We want to find the strain along [110] under uniaxial stress at which Ca3Ga2Cl2O5 (I4/mmm) has a band gap of 3.170 eV, within 0.010 eV. To find it, we use calculations with r2SCAN+rVV10, carried out in VASP 6.6.1. Before these calculations, the structures had been relaxed with another method, PBE+D3(BJ). Calculations are available only at the following settings: -2, -1, 0, +1 and +2 %.

We start at 0 % and obtain 3.255 eV.

The value is too high. Since one run cannot tell us in which direction to move, we try a second setting, -1 %, and obtain 3.280 eV.

Moving in that direction made things worse, so we try +2 % on the opposite side and obtain 3.136 eV.

If we draw a straight line through the last two results, it meets the target near +1.3 %. We run at +1 %, the closest setting available, and obtain 3.205 eV.

The target of 3.170 eV lies between the results for +1 % and +2 %, which are neighbouring settings, but neither result is within the tolerance. The closer of the two is +2 %, at 3.136 eV. A straight line between the two results reaches the target at about +1.5 %.